A crystal with a given maximum zone-centre phonon frequency without LO shift among crystals of space group Cm that contain arsenic

Goal: a maximum zone-centre phonon frequency without LO shift of 213 cm⁻¹ ± 10 cm⁻¹ among 13 crystals of space group Cm that contain arsenic. Candidates are calculated one by one (PET-OMat-S+D3(BJ), UPET). From earlier calculations, the candidates have the following volumes per atom.

\begin{tabular}{lr}
\hline
candidate & volume per atom (Å³) \\
\hline
GaIn4Sb3As2 & 31.07 \\
Ga3BSbAs3 & 21.77 \\
As4Te3S3 & 23.89 \\
Ga5As4P & 22.36 \\
GaIn5As6 & 27.59 \\
AlGa2AsP2 & 21.04 \\
Ga2In4As3P3 & 25.10 \\
Al3In3As2P4 & 23.58 \\
In3SbAs2 & 30.67 \\
AsPN2Cl4 & 23.61 \\
In3AsP2 & 26.54 \\
GaIn2SbAs2 & 28.56 \\
AlGa4As4P & 22.32 \\
\hline
\end{tabular}

In earlier results for crystals of space group Cm that contain arsenic, volumes per atom and maximum zone-centre phonon frequencies without LO shift mostly move in opposite directions, a larger volume per atom going with a lower maximum zone-centre phonon frequency without LO shift. This guides the choice. For Ga5As4P, tried first, the maximum zone-centre phonon frequency without LO shift comes out at 351 cm⁻¹. The result is too high. Ga2In4As3P3, with the larger volume per atom of 25.10 Å³, follows and gives 332 cm⁻¹. Too high. Next is In3AsP2, whose volume per atom is larger (26.54 Å³). Result: 322 cm⁻¹. Above the target, so a larger volume per atom is needed: GaIn2SbAs2, at 28.56 Å³, gives 243 cm⁻¹. To come down, the search turns to a larger volume per atom: In3SbAs2 (volume per atom 30.67 Å³) yields 211 cm⁻¹. The result meets 213 cm⁻¹ within the tolerance, and this crystal is the one looked for.